This section searches 11 crystals of space group P4/mmm for an elastic constant C13 of 122.98 GPa, within 6.00 GPa. Calculations are done individually with VASP 6.6.1, using PBE. Values of volume per atom for each candidate, from earlier calculations, are listed below.

```
candidate,volume per atom (Å³)
Co2RhRu,12.29
Fe3Co2Pt,12.32
TiAlCo2,12.49
TiGe2SnO6,12.56
Fe2CoNi,11.50
YSc2AlN4,11.85
Sc2PBr3,25.68
SrLi4Se2Br2,26.09
CdPbF4,15.73
ZrHfGe2,20.30
CaLiMg2,25.83
```

For crystals of space group P4/mmm, earlier results indicate that a larger volume per atom mostly goes with a lower elastic constant C13. The next candidate is chosen on this basis.

The first candidate is Co2RhRu. Its elastic constant C13 comes out as 178.62 GPa. Since the value is above the target, CdPbF4 is chosen next for its larger volume per atom of 15.73 Å³. It yields 55.53 GPa. From a straight line through the two most recent results, the target lies at a volume per atom of about 13.84 Å³. The next run is therefore TiGe2SnO6 (volume per atom 12.56 Å³), giving 103.01 GPa. The result falls short of the target. The next candidate has a smaller volume per atom: Fe3Co2Pt (12.32 Å³), which gives 170.23 GPa. Above target. Next is TiAlCo2, with a larger volume per atom (12.49 Å³). Result: 131.12 GPa. The search ends without a match. Based on the results so far and the selection rule, the wanted crystal should have a volume per atom between 12.49 Å³ and 12.56 Å³, but none of the remaining candidates falls in that range. The closest result was that of TiAlCo2, at 131.12 GPa.